**Searching over biaxial strain in the (001) plane for a target band gap in WMoO6 (Pm)**

For WMoO6 (Pm) I wanted the biaxial strain in the (001) plane at which the band gap reaches 3.56 eV, within 0.05 eV. I searched for it with PBE0@PBE calculations in GPAW 26.7.0. I took the crystal structures as relaxed with rVV10 and did not relax them again. The settings are limited to -3, -1.5, 0, +1.5 and +3 %, so any run has to use one of them.

The first run, at +3 %, gave 4.19 eV. Starting from the extreme setting gave a result above the target, so there was only one direction left to go. I moved to 0 %, and the result was 3.73 eV. A straight line through the last two runs reaches the target at about −1.1 %. The nearest setting available is −1.5 %, and it gave 3.46 eV. This search ended without a match. −1.5 % and 0 % are next to each other among the available settings, and their results enclose 3.56 eV, yet both fall outside the tolerance. I record −1.5 % as the closest, with 3.46 eV. Interpolating linearly between them puts the target at about −0.9 %.